**Matching a chosen ionisation energy within a set of films with (100) faces**

We calculate the ionisation energy of 10 films with (100) faces with PBEsol in GPAW, one candidate at a time, until one comes within 0.05 eV of 5.61 eV. For reference, the candidates and their mean nearest-neighbour distances from earlier calculations are:

| candidate | crystal structure | film | mean nearest-neighbour distance (Å) |
|---|---|---|---|
| Al3SbAs2(100) | Imm2 | 8.3 Å | 2.4787 |
| NbSi2BiO8(100) | I-4m2 | 6.8 Å | 1.7283 |
| NaNO2(100) | Imm2 | 7.1 Å | 1.5358 |
| ZrTiO4(100) | Pmma | 5.8 Å | 1.9139 |
| Ag2S(100) | Cmcm | 9.3 Å | 2.4151 |
| Al2AsP(100) | Pmn2_1 | 9.9 Å | 2.3722 |
| Zn5SeS4(100) | Imm2 | 7.7 Å | 2.2807 |
| YAgTe2(100) | P-42_1m | 10.4 Å | 2.7924 |
| Al5As4P(100) | Imm2 | 4.0 Å | 2.3660 |
| HgGeSe2(100) | Pmn2_1 | 3.9 Å | 2.4839 |

Previous results for films with (100) faces show ionisation energy mostly decreasing as mean nearest-neighbour distance increases, so the candidates are chosen with that in mind.

We start with ZrTiO4(100), which gives 6.46 eV. Too high, so we pick a candidate with a larger mean nearest-neighbour distance. HgGeSe2(100) has 2.4839 Å and gives 5.53 eV. Going by a straight line through the last two points, the target should sit at a mean nearest-neighbour distance of about 2.4349 Å. The best match still available is Ag2S(100), with 2.4151 Å. Its result is 5.61 eV. This is the crystal we were looking for, and the search ends here.